Which of the crystals of the CdI2 type has the wanted Fermi velocity

This entry searches 9 crystals of the CdI2 type for one with a Fermi velocity of 5.711 ×10⁵ m/s, within 0.200 ×10⁵ m/s. Each candidate is calculated in turn with WC in Quantum ESPRESSO.

Earlier calculations already give the mean nearest-neighbour distance for every candidate, as listed here.

```json
[
  {"candidate": "BaSi2", "mean nearest-neighbour distance (Å)": 2.70},
  {"candidate": "CoNi2", "mean nearest-neighbour distance (Å)": 2.44},
  {"candidate": "Ni2Pt", "mean nearest-neighbour distance (Å)": 2.49},
  {"candidate": "SnTe2", "mean nearest-neighbour distance (Å)": 3.03},
  {"candidate": "Ni2Pd", "mean nearest-neighbour distance (Å)": 2.48},
  {"candidate": "FeNi2", "mean nearest-neighbour distance (Å)": 2.47},
  {"candidate": "PtTe2", "mean nearest-neighbour distance (Å)": 2.71},
  {"candidate": "HfTe2", "mean nearest-neighbour distance (Å)": 2.87},
  {"candidate": "PdTe2", "mean nearest-neighbour distance (Å)": 2.72}
]
```

The choice here is guided by earlier results for crystals of the CdI2 type, where a larger mean nearest-neighbour distance has mostly come with a higher Fermi velocity.

The first crystal calculated is Ni2Pt. Its Fermi velocity is 2.879 ×10⁵ m/s. Since the result is below the target, a crystal with a larger mean nearest-neighbour distance comes next. PdTe2, at 2.72 Å, gives 6.752 ×10⁵ m/s. The last two results, joined by a straight line, suggest a mean nearest-neighbour distance of about 2.66 Å. Next is therefore BaSi2, at 2.70 Å, the nearest remaining candidate, giving 5.882 ×10⁵ m/s. BaSi2 comes in at 5.882 ×10⁵ m/s, which meets the target.